Task: find the biaxial strain in the (001) plane at which the volume per atom of Ti2NbVSi4 (Pmmm) reaches 13.84 Å³, within 0.05 Å³. Calculations use PET-MAD-S 1.6 in UPET. The run grid is fixed at -3, -1.5, 0, +1.5 and +3 %. Points between these settings cannot be run.

At 0 %, the first calculation gives 14.33 Å³. The value so far is too high. Since stretching a crystal usually gives it more volume, the next setting is −3 %. It gives 13.87 Å³. That meets the target of 13.84 Å³ within the tolerance. No further runs are needed.